# Crystals of space group P6_3/mmc: selection by volume per atom

Which of 15 crystals of space group P6_3/mmc has a volume per atom of 24.050 Å³, within 0.500 Å³? To answer this, the volume per atom is calculated for one candidate at a time with PBEsol in Quantum ESPRESSO 7.5. The mean atomic mass is already known for every candidate and is listed below.

| candidate | mean atomic mass (u) |
|---|---|
| ZnSn3 | 105.4 |
| Ti3SiB2 | 32.2 |
| HfMn2 | 96.1 |
| HfTa3C2 | 124.2 |
| AlAgO2 | 41.7 |
| InAuO2 | 85.9 |
| Ti2CS | 35.0 |
| NiHg3 | 165.1 |
| HfAlPd2 | 104.6 |
| NaF | 21.0 |
| MgZn2 | 51.7 |
| MoP | 63.5 |
| Ga2Cd4O7 | 53.9 |
| InAuTe | 146.5 |
| GaCuO2 | 41.3 |

Earlier results for crystals of space group P6_3/mmc show that those with a higher mean atomic mass mostly have a larger volume per atom, and this guides the choice.

For the first candidate, NaF, the volume per atom comes out as 15.223 Å³. A higher mean atomic mass is needed after this low result, and ZnSn3, at 105.4 u, is calculated next, giving 23.710 Å³. The result matches the target of 24.050 Å³ within the tolerance, so this is the crystal that was looked for.